For TiN (rock salt) we set out to find the share of Ti replaced by Zr at which its Young's modulus reaches 487 GPa, within 4 GPa, by calculation with PBEsol in VASP 6.6.1. Our runs are restricted to 0, 25, 50, 75 and 100 %, which means any answer must come from among these points.

Our starting point was 75 %, where the calculation gave 413 GPa. Since the value was below the target and one run alone gave no indication of direction, we tried 25 % next and obtained 453 GPa. The direction was right but the step was too small, so the following run went further, to 0 %, where we found 488 GPa. The result matches the target of 487 GPa within the tolerance, and with three runs made the search was finished.